**Setting the density of NiCu3 (Cmmm) by varying the biaxial strain in the (100) plane**

Which biaxial strain in the (100) plane gives NiCu3 (Cmmm) a density of 9.144 g/cm³, within 0.020 g/cm³? We address this with PET-OMat-S calculations in UPET. Calculations are available only at -2.4, -1.2, 0, +1.2 and +2.4 %.

We start at 0 %. This gives 9.025 g/cm³.
The result to date is too low. The next step follows from the fact that stretching a crystal usually lowers its density. Setting -1.2 % gives 9.145 g/cm³.
The search is complete after two runs, as this result lies within the tolerance.
By interpolation, the setting for exactly 9.144 g/cm³ is about -1.19 %.